Finding the biaxial strain in the (111) plane that gives LiGa3 (Cu3Au type) a chosen volume per atom

For LiGa3 (Cu3Au type), which biaxial strain in the (111) plane gives a volume per atom of 16.882 Å³? Within 0.020 Å³ is close enough. Calculations with PBE in GPAW 26.7.0 will tell. We can only run the calculations at -2.4, -1.6, -0.8 and 0 %.

A first calculation at 0 % gives 17.007 Å³. So far the value is too high. Since stretching a crystal usually gives it more volume, the search moves to −0.8 %. The result is 16.895 Å³. That is close enough to 16.882 Å³. The search stops after two runs.